At which pressure does the mean nearest-neighbour distance of Y2CdSe4 (spinel) reach 2.6616 Å, within 0.0020 Å? We answer this with LDA calculations in VASP. Only the settings 0, 0.5, 1, 1.5 and 2 GPa are available for runs.

A first run at 1.5 GPa gives 2.6465 Å. The current value is too low. Since pressure usually brings the atoms closer together, we choose 0.5 GPa, and the result is 2.6617 Å.

That is close enough to 2.6616 Å, so we stop. For exactly 2.6616 Å, interpolation between the runs gives about 0.507 GPa.